Among crystals that contain germanium: a crystal with a target minimum direct gap

For 11 crystals that contain germanium, a minimum direct gap of 0.577 eV is sought, within 0.040 eV. One candidate at a time is calculated, using LDA in GPAW 26.7.0. The crystal structures were relaxed beforehand with r2SCAN+rVV10. This is a different method.

The mean atomic mass is already known for each candidate. It is listed below.

```
candidate	structure	mean atomic mass (u)
GeSb4Te7	P-3m1	121.1
GeSnSe2	Pm	87.3
GeBi3SbSe7	P3m1	114.5
GeICl	Pnma	78.3
Sc2Ge2S5	P-3m1	43.9
Ge2BiSbTe5	P3m1	123.8
GeSnTeSe	P-6m2	99.5
ScGe2SbSe5	P3m1	78.5
GeBiSbTe4	Pm	130.5
Ge2Sn2Te3Se	Pm	105.6
GeSiC2	R3m	31.2
```

The choice is guided by earlier results for crystals that contain germanium. In these, a higher mean atomic mass mostly went with a smaller minimum direct gap. A first calculation is made for GeICl. It gives 2.341 eV. The result is too high. A higher mean atomic mass is therefore sought. GeBiSbTe4 is chosen (130.5 u), and it gives 0.288 eV. By a linear estimate, a mean atomic mass of about 123.2 u is needed. The closest remaining candidate is Ge2BiSbTe5 (123.8 u). The result is 0.496 eV. The last two results are joined by a straight line. It meets the target near a mean atomic mass of 121.2 u. So GeSb4Te7 is taken, at 121.1 u, and gives 0.221 eV. For GeSb4Te7, the value moved the wrong way. The mean atomic mass is therefore not the only factor. The search goes on. Since the value was too low, GeSnTeSe was calculated next, its mean atomic mass of 99.5 u being lower. The result was 0.565 eV. This is the crystal that was looked for, and the search ends.